The aim is the biaxial strain in the (111) plane giving AlN (rock salt) a density of 4.04 g/cm³, within 0.01 g/cm³, found by MEAM calculations in LAMMPS. The computed data cover only the settings -2, -1, 0, +1 and +2 %.

At 0 % the result is 3.98 g/cm³. The value so far is too low. Since stretching a crystal usually lowers its density, the next run uses −1 %, which gives 4.04 g/cm³. As this lies within the tolerance, no further runs are needed. The search took two runs.